## Matching a required band gap within crystals that contain tin

The aim is to find which of 10 crystals that contain tin has a band gap of 0.5 eV, to within 0.1 eV. The band gap is calculated for one candidate at a time with HSE06@PBE in GPAW. Structural relaxation was carried out separately, with PBE, before these values were calculated. For each candidate, the mean atomic mass is known in advance:

```
candidate     structure  mean atomic mass (u)
BaAg2SnS4          I222                  75.0
Mg6ZnSnSe8         C2/m                  60.1
HfGe2SnO8          C222                  47.5
SiGe2SnO8            Pm                  35.0
SnPb2SeS2          P3m1                 112.7
SrSnS3             Pnma                  60.5
HfSi2SnO8           P-1                  40.1
GeSnO4           Pmn2_1                  42.6
SiSnCO6              P2                  28.3
Rb2Sn4Br5Cl5         Cm                  76.4
```

Candidates are picked using a trend seen in earlier results for crystals that contain tin, where a higher mean atomic mass mostly goes with a smaller band gap. Starting with SrSnS3, the result is 1.4 eV. As the result is too high, the search moves to a higher mean atomic mass, choosing Rb2Sn4Br5Cl5 (76.4 u). This gives 3.7 eV. The result for Rb2Sn4Br5Cl5 moved away from the target, against the rule of thumb, so the mean atomic mass is not all that counts. As the result is too high, the search moves to a higher mean atomic mass, choosing SnPb2SeS2 (112.7 u). This gives 0.5 eV. With this result the crystal sought has been found, and the search ends.